### Finding the biaxial strain in the (010) plane that gives Al3Pd5 (Pbam) a chosen volume per atom

At which biaxial strain in the (010) plane does the volume per atom of Al3Pd5 (Pbam) come to 13.786 Å³, within 0.030 Å³? Calculations with MEAM in LAMMPS answer this. Runs are available only at the following settings: -3, -1.5, 0 and +1.5 %.

A first run at 0 % yields 13.541 Å³.

At this point the value is too low. We know that stretching a crystal usually gives it more volume. Following that, the next choice is +1.5 %, and the result is 13.793 Å³.

That is within the tolerance of the target, so the search ends after two runs in total.